# Finding the pressure that gives ScAg (CsCl type) a wanted Drude plasma energy

The question here concerns ScAg (CsCl type): what pressure brings its Drude plasma energy to 5.54 eV, give or take 0.01 eV? Calculations with r2SCAN, carried out in the unnamed plane-wave code, provide the answer. The settings available for the runs are limited to 0, 2.5, 5, 7.5 and 10 GPa.

The first run, at 5 GPa, gives 5.51 eV. The result is too low, but a single run leaves the direction open. A second calculation at 10 GPa gives 5.63 eV. With the target enclosed by the runs at 5 GPa and 10 GPa, the next choice is 7.5 GPa, between these two settings. There the result is 5.56 eV. The search ends without a suitable setting. The results for the neighbouring settings 5 GPa and 7.5 GPa lie on either side of the target of 5.54 eV, but neither falls within the tolerance. The closer of the two is 7.5 GPa, with 5.56 eV, and a straight line between the two results would reach the target at about 6.5 GPa.